The task was to find a crystal with a lattice parameter a of 5.6179 Å, within 0.0500 Å, among 11 crystals of space group P2/m that contain oxygen. Calculations used PBE+D3 in CP2K, one crystal after another.

We already had the mean atomic mass of all candidates. Here it is.

| candidate | mean atomic mass (u) |
|---|---|
| BaSrBi4O12 | 69.6 |
| Si3GeO8 | 23.7 |
| AlGaCu2O4 | 36.0 |
| LiGaH4O4 | 14.5 |
| BaSrSb4O12 | 50.2 |
| BaSrAs4O12 | 39.8 |
| NaGaH4O4 | 16.1 |
| GaCuH4O4 | 20.1 |
| GaAgH4O4 | 24.6 |
| Si2GeSnO8 | 31.3 |
| Ca4SnPbO8 | 43.9 |

For crystals of space group P2/m that contain oxygen, earlier data linked mean atomic mass and lattice parameter a. A higher mean atomic mass mostly came with a larger lattice parameter a. That guided which candidate we tried.

1. The first candidate was GaCuH4O4. Its lattice parameter a came out as 4.5969 Å.
2. Below the target. A crystal with a higher mean atomic mass was needed. We took BaSrSb4O12 (50.2 u), which gave 5.4409 Å.
3. The value fell short, so we moved to a higher mean atomic mass. BaSrBi4O12, at 69.6 u, gave 5.6319 Å.

This was the crystal we were looking for. The search stopped.